## Screening crystals that contain nitrogen by Young's modulus

Target: a Young's modulus of 347.7 GPa, within 10.0 GPa. Candidates: 11 crystals that contain nitrogen. Each is calculated in turn with PET-OMAD-S in UPET 0.3.1.

The table lists the volume per atom of each candidate, taken from earlier calculations.

| candidate | structure | volume per atom (Å³) |
|---|---|---|
| KN3 | R-3m | 20.3 |
| NbW2CN2 | P3m1 | 10.4 |
| Al4Ga4Sb6PN | I-42m | 24.8 |
| Ta2WCN2 | Pm | 11.2 |
| Zr3Hf3WN7 | I4mm | 11.3 |
| Al3Ga2B3N8 | Pm | 8.8 |
| ZrHf2CN2 | C2/m | 11.8 |
| TaNb2V2N5 | R3m | 9.7 |
| Sc6AlInN8 | P-42m | 13.8 |
| YScAlN3 | Cm | 11.2 |
| Al6P5N | P31m | 18.3 |

For crystals that contain nitrogen, earlier results link a larger volume per atom to a lower Young's modulus in most cases, which helps pick the next candidate.

1. For YScAlN3, the first candidate, the Young's modulus comes out as 288.1 GPa.
2. Too low. Next comes Al3Ga2B3N8, with a smaller volume per atom of 8.8 Å³. Result: 350.7 GPa.

A match. Search finished after two runs.